# Searching films that contain tellurium for a given electron affinity

The aim is to find, among 11 films that contain tellurium, a crystal whose electron affinity is 3.323 eV to within 0.030 eV. Candidates were calculated one after another using r2SCAN in VASP 6.6.1.

Earlier calculations provide the band gap for every candidate, as given in the following table.

```json
[
  {"candidate": "AgInTe2(110)", "crystal structure": "I-42d", "film": "6.8 Å", "band gap (eV)": 1.278},
  {"candidate": "ZnCd2Te3(100)", "crystal structure": "Imm2", "film": "8.9 Å", "band gap (eV)": 1.966},
  {"candidate": "MgTe2(110)", "crystal structure": "Pa-3", "film": "5.0 Å", "band gap (eV)": 1.294},
  {"candidate": "Mg2Zn2CdTe5(010)", "crystal structure": "Imm2", "film": "6.7 Å", "band gap (eV)": 2.202},
  {"candidate": "Ge4SnTe4Se(11-20)", "crystal structure": "R3m", "film": "4.2 Å", "band gap (eV)": 1.008},
  {"candidate": "MgTe(110)", "crystal structure": "zinc blende", "film": "6.9 Å", "band gap (eV)": 2.730},
  {"candidate": "BaTeS2(100)", "crystal structure": "P-42_1m", "film": "10.8 Å", "band gap (eV)": 1.329},
  {"candidate": "MgCdHgTe3(010)", "crystal structure": "Imm2", "film": "6.9 Å", "band gap (eV)": 1.654},
  {"candidate": "SnTe(110)", "crystal structure": "rock salt", "film": "9.1 Å", "band gap (eV)": 0.713},
  {"candidate": "Zn2TeSe(11-20)", "crystal structure": "P3m1", "film": "6.3 Å", "band gap (eV)": 2.570},
  {"candidate": "Hg3TeS2(11-20)", "crystal structure": "P3m1", "film": "8.8 Å", "band gap (eV)": 0.980}
]
```

The selection is guided by earlier results for films that contain tellurium: in these, a larger band gap mostly goes with a smaller electron affinity.

1. Starting with MgCdHgTe3(010), the result is 3.788 eV.
2. To lower the result, a candidate with a larger band gap is needed. Zn2TeSe(11-20), at 2.570 eV, gives 3.322 eV.

The result falls within the tolerance, so this crystal is the one that was looked for, and the search ends after two runs.